Finding the share of Cl replaced by Te at which BeCl2 (Ibam) reaches a wanted maximum gap near the Fermi level

Using GPAW with LDA, we search for the share of Cl replaced by Te at which the maximum gap near the Fermi level of BeCl2 (Ibam) equals 3.666 eV, allowing 0.040 eV. The crystal structures were relaxed beforehand with r2SCAN+D3(BJ). Runs can be performed at 0, 5, 12.5 and 25 %, but not at any intermediate setting.

At 0 %, the first result is 6.120 eV. A value that is too high at an end setting leaves only one direction open. Moving that way, we try 5 % next and find 3.899 eV. Not far enough yet. Continuing to 12.5 % gives 3.759 eV. The trend is right but the step was too short, so we run at 25 % and get 3.656 eV. This lies within the tolerance, which completes the search.